**The pressure at which Mg2SiO4 (I4/mmm) reaches a target minimum direct gap**

At which pressure does the minimum direct gap of Mg2SiO4 (I4/mmm) come to 7.66 eV, within 0.03 eV? We determine this with GLLB-SC in GPAW. The calculations start from crystal structures relaxed with PBE. Calculations are possible at 0, 2.5, 5 and 10 GPa and at no intermediate or further settings.

We start at 5 GPa and obtain 7.89 eV. To find the direction from a value that is too high, we add a run at 0 GPa, which yields 7.61 eV. Since the results at 0 GPa and 5 GPa bracket the target, the next run is at 2.5 GPa, between the two. It gives 7.75 eV. Neither 0 GPa nor 2.5 GPa gives a result within the tolerance, although the target of 7.66 eV lies between them and no setting exists in between. The nearest result belongs to 0 GPa, with 7.61 eV, and a straight line through both results meets the target at approximately 0.9 GPa.